## Selecting crystals of space group Cmc2_1 by their volume per atom

Among 12 crystals of space group Cmc2_1, we searched for one with a volume per atom of 21.18 Å³ to within 0.80 Å³. Each candidate was calculated in turn with PBE as implemented in VASP.

Each candidate is listed below with its known mean atomic mass.

| candidate | mean atomic mass (u) |
|---|---|
| BeCd2Te3 | 103 |
| B2As3 | 49 |
| Ge2Bi2S | 119 |
| Mg2ZnS3 | 35 |
| Zn2CdSeS2 | 64 |
| Be3TeSe2 | 52 |
| CaGe2N3 | 38 |
| Li3Si2N3 | 15 |
| WSi2C3 | 46 |
| MgCd2O3 | 50 |
| KHfO2 | 62 |
| SiC | 20 |

The search is guided by a trend seen in earlier results for crystals of space group Cmc2_1. In these, a higher mean atomic mass is mostly accompanied by a larger volume per atom.

The first calculation, for Li3Si2N3, gave 11.72 Å³.

The value was too low. The next candidate, Be3TeSe2, has a higher mean atomic mass of 52 u, and it gave 19.09 Å³.

Drawing a straight line through the last two results gives a mean atomic mass of about 62 u for the target. We chose KHfO2, at 62 u, and obtained 21.45 Å³.

It is therefore the crystal that was looked for. The search required three runs.